**Finding the pressure that gives VC (rock salt) a chosen maximum zone-centre phonon frequency without LO shift**

The aim is to find the pressure at which VC (rock salt) has a maximum zone-centre phonon frequency without LO shift of 579.63 cm⁻¹, to within 3.00 cm⁻¹. Each trial setting is calculated with optB88-vdW using CP2K 2026.2. Runs are available at 0, 5, 10, 15 and 20 GPa and at no other settings.

At 5 GPa, the starting point, the calculation yields 548.05 cm⁻¹.
That is below the target. To learn which way to go we need a second point, and at 15 GPa the result is 580.53 cm⁻¹.
The result is close enough to the target of 579.63 cm⁻¹, and no further runs are needed.